This search looks for the share of Fe replaced by Ru that gives Fe6PdPt (P4/mmm) a density of states near the Fermi level of 1.07 states/eV per atom. The tolerance is 0.01 states/eV per atom. Each run uses PBE in SIESTA. Relaxation of the structures was done first, with PBEsol. Settings are fixed in advance. They are 0, 4.17, 8.33 and 16.67 %, and runs are possible at these only.

The first run is at 16.67 %. It gives 1.17 states/eV per atom. No setting lies past the one used first. That first value was too high. The search can therefore move in one direction only. It moves to 8.33 %, which gives 1.07 states/eV per atom. The target is met. The search ends here, after two runs.